Which of 10 crystals of space group Pmm2 that contain nitrogen has a Young's modulus of 151.12 GPa, within 8.00 GPa? The Young's modulus is calculated with MACE-MPA-0 in MACE, one candidate at a time.

For each candidate, the table lists the volume per atom obtained in earlier calculations.

<table>
<tr><th>candidate</th><th>volume per atom (Å³)</th></tr>
<tr><td>Hf2SN</td><td>14.8</td></tr>
<tr><td>Mo2AsN</td><td>13.1</td></tr>
<tr><td>ZrHfTi2N4</td><td>10.7</td></tr>
<tr><td>TaMoN2</td><td>10.5</td></tr>
<tr><td>Ta2WMoN4</td><td>10.4</td></tr>
<tr><td>TaNb3N4</td><td>10.9</td></tr>
<tr><td>NbMoN2</td><td>10.5</td></tr>
<tr><td>VMoN2</td><td>9.4</td></tr>
<tr><td>WMoN2</td><td>9.9</td></tr>
<tr><td>TiMoN2</td><td>9.8</td></tr>
</table>

For crystals of space group Pmm2 that contain nitrogen, earlier results suggest that a larger volume per atom usually comes with a lower Young's modulus, so the choice follows that trend.

For TiMoN2, chosen first, the result is 391.91 GPa. The result is above the target. The next candidate should have a larger volume per atom, and Mo2AsN (volume per atom 13.1 Å³) gives 146.09 GPa. Since this value is within the tolerance of the target, the crystal is the one sought, found after two runs.